Crystals that contain tellurium: selection by density

Which of 10 crystals that contain tellurium has a density of 6.84 g/cm³ within 0.07 g/cm³? Candidates calculated in turn with PET-MAD-S 1.6+D3(BJ) using UPET.

Listed below: candidates and mean atomic mass (known beforehand).

| candidate | structure | mean atomic mass (u) |
|---|---|---|
| GaInHgTe4 | I-4 | 127.93 |
| AlCuTeS | P-4 | 62.55 |
| In2TeSe | Cm | 109.05 |
| WMoTeS3 | P3m1 | 83.93 |
| Sb4Te2SeS3 | Pm | 91.74 |
| WTeSe | P-6m2 | 130.14 |
| Ga3In3Te2Se4 | Cm | 93.73 |
| Cd5Te4Se | I-4 | 115.14 |
| BiSbTeSe2 | P2/m | 123.26 |
| As2Te3 | C2/m | 106.53 |

Guide for the search: in earlier results for crystals that contain tellurium, density mostly rises with mean atomic mass, a higher mean atomic mass going with a higher density.

First candidate: As2Te3. Density: 6.24 g/cm³.

This is too low, so the next candidate has a higher mean atomic mass: Cd5Te4Se, with 115.14 u. It gives 5.75 g/cm³.

Against the heuristic: Cd5Te4Se is further from the target. Mean atomic mass is not all that counts. Continuing. To bring the result up, WTeSe is calculated next, with a higher mean atomic mass of 130.14 u. It gives 9.38 g/cm³.

Linear estimate: mean atomic mass about 119.64 u. Closest remaining candidate BiSbTeSe2 (123.26 u): 6.89 g/cm³.

This crystal fits. No further candidates checked.